I am looking for the biaxial strain in the (001) plane at which the density of InN (zinc blende) comes to 6.81 g/cm³ (within 0.01 g/cm³), using PET-OMat-S in UPET. For this question I am limited to the settings -3, -2, -1 and 0 %, and I cannot place runs between them.

At 0 % I get 6.64 g/cm³. The value so far was too low. Since stretching a crystal usually lowers its density, I moved to -1 %, on the side this points to, and obtained 6.70 g/cm³.

The linear estimate from the last two runs is about -2.8 %. At -3 %, the nearest setting I can use, the result is 6.82 g/cm³. This result lies within the tolerance, and I ended the search at this point.

The runs described in this report are summarised below in the order they were made.

```json
[
  {"strain (%)": 0, "density (g/cm³)": 6.64},
  {"strain (%)": -1, "density (g/cm³)": 6.70},
  {"strain (%)": -3, "density (g/cm³)": 6.82}
]
```